Task: find which of 12 crystals that contain oxygen has an effective hole mass of 1.526 mₑ, within 0.100 mₑ. The effective hole mass is calculated for one candidate at a time with mBJ in VASP. The structures were relaxed beforehand with HSE06.

Each candidate's minimum direct gap, as obtained in earlier calculations, is given here.

| candidate | minimum direct gap (eV) |
|---|---|
| ScAuO2 (R-3m) | 2.6 |
| ZrO2 (Pca2_1) | 5.0 |
| Zr3TiO8 (I-42m) | 4.5 |
| LuScTa2O8 (I-4m2) | 5.0 |
| TiGeO3 (cubic perovskite) | 2.7 |
| SrTaNO2 (P4mm) | 2.8 |
| MgNbVO6 (Cm) | 3.2 |
| CaGe2O5 (C2/c) | 4.8 |
| CaSn2O5 (C2/c) | 3.4 |
| GeO2 (P4_12_12) | 6.3 |
| KTlO (C2/m) | 2.7 |
| Si2Bi2O7 (Fd-3m) | 4.5 |

Earlier results for crystals that contain oxygen indicate that those with a larger minimum direct gap mostly have a larger effective hole mass, and the search uses this.

1. First, CaGe2O5 is calculated. Its effective hole mass is 3.266 mₑ.
2. Too high. A candidate with a smaller minimum direct gap is next, SrTaNO2 (2.8 eV), which gives 1.496 mₑ.

This crystal is the one sought, and the search ends.